## Tuning the mean nearest-neighbour distance of TaNbN2 (Pm) by strain along [100] under uniaxial stress

At which strain along [100] under uniaxial stress does the mean nearest-neighbour distance of TaNbN2 (Pm) reach 2.0802 Å, within 0.0008 Å? Calculations with r2SCAN in VASP 6.6.1 answer this. Runs are available only at -2, -1, 0, +1 and +2 %.

At 0 %, the first result is 2.0782 Å.
So far the value was too low. The next setting, +1 %, lies on the side indicated by the fact that stretching a crystal usually moves its atoms apart. Its result was 2.0806 Å.
This is within the tolerance. The search ends after two runs.
Interpolation between the results gives about +0.83 % for exactly 2.0802 Å.